## HfTiNbN3 (P3m1): adjusting the biaxial strain in the (0001) plane to reach a set volume per atom

Suppose we need HfTiNbN3 (P3m1) with a volume per atom of 10.44 Å³, within 0.01 Å³. Which biaxial strain in the (0001) plane achieves this? Calculations with PET-MAD-S 1.6 in UPET will tell. Calculations are available only at the following settings: -2.4, -1.6, -0.8 and 0 %.

Starting at 0 %, the calculation yields 10.70 Å³. Recall that stretching a crystal usually gives it more volume. The value so far being too high, the next run takes -1.6 %, and the result is 10.53 Å³. Fitting a straight line to the last two results puts the target at roughly -2.45 %. Running at -2.4 %, the nearest setting, gives 10.45 Å³. Here the result meets the target within the tolerance, and the search is complete after three runs.

For reference, all runs from this exercise are collected here in the order they were carried out.

```
strain (%)  volume per atom (Å³)
0                          10.70
-1.6                       10.53
-2.4                       10.45
```